Question: which of the 11 films that contain magnesium has a work function of 3.937 eV, within 0.040 eV? I calculate the work function with PBEsol in VASP 6.6.1, one candidate at a time. From earlier calculations I already have the mean nearest-neighbour distance of each candidate:

\begin{tabular}{lrrr}
\hline
candidate & crystal structure & film & mean nearest-neighbour distance (Å) \\
\hline
MgZnAg(001) & – & 10 Å, Zn at the surface & 2.71 \\
LiMgAg(001) & – & 10 Å, Li at the surface & 2.78 \\
MgAlPt2(001) & P2\_1 & 14.9 Å & 2.56 \\
Mg3Cd(111) & Cu3Au type & 10.2 Å & 3.11 \\
Mg2InCd(110) & – & 9 Å, Cd at the surface & 3.13 \\
CaMg2(10-10) & P6\_3/mmc & 16.1 Å & 3.21 \\
MgAgN(010) & Pnma & 5.4 Å & 2.16 \\
LaMg3(110) & Fm-3m & 7.9 Å & 3.15 \\
Mg5Pb(10-10) & P-62m & 4.8 Å & 3.12 \\
MgAl4(010) & P-1 & 9.4 Å & 2.75 \\
MgSc2Al(110) & – & 7 Å, Mg at the surface & 2.93 \\
\hline
\end{tabular}

My choice follows earlier results for films that contain magnesium, in which a larger mean nearest-neighbour distance mostly came with a smaller work function.

First candidate: MgAl4(010). Its work function comes out as 4.091 eV. Too high. I switch to a larger mean nearest-neighbour distance, choosing MgSc2Al(110) at 2.93 Å: 4.006 eV. Linear estimate: a mean nearest-neighbour distance of about 3.08 Å. Among the remaining crystals Mg3Cd(111) comes closest at 3.11 Å. It gives 3.955 eV. This crystal meets the target of 3.937 eV, and the search is over.